This search finds the biaxial strain in the (110) plane that brings the band gap of CdGeP2 (I-42d) to 1.75 eV, with a tolerance of 0.02 eV. All runs were done with rMGGAC in VASP. Structural relaxation was done separately, with HSE06, ahead of the calculations reported here. For this question, the choice is limited to -3, -2, -1 and 0 %, since those are the only settings at which runs are possible.

We start at 0 %. This gives 1.99 eV. Starting from an extreme setting, the first result was too high. Settings on that side are exhausted by definition, so we move inward to -1 %. The result there is 1.88 eV. A straight line through the last two runs reaches the target at about -2.2 %. The nearest available setting is -2 %, which gives 1.74 eV. That result is close enough to the target, and the search ends.

All of the runs discussed so far are summarised below, in the order in which they were performed.

| strain (%) | band gap (eV) |
|---|---|
| 0 | 1.99 |
| -1 | 1.88 |
| -2 | 1.74 |